For Ba2LaNbO6 (C2/m), the strain along [010] under uniaxial stress giving a volume per atom of 16.127 Å³ within 0.010 Å³ is located with vdW-DF-C09 calculations in SIESTA. Runs are restricted to -1, 0, +1 and +2 %, and no other settings can be used.

A first run is made at 0 %, giving 15.987 Å³.

It is known that stretching a crystal usually gives it more volume. With the current value too low, +2 % was therefore chosen next, and 16.131 Å³ was obtained. Since the target is reached within the tolerance, the search is complete.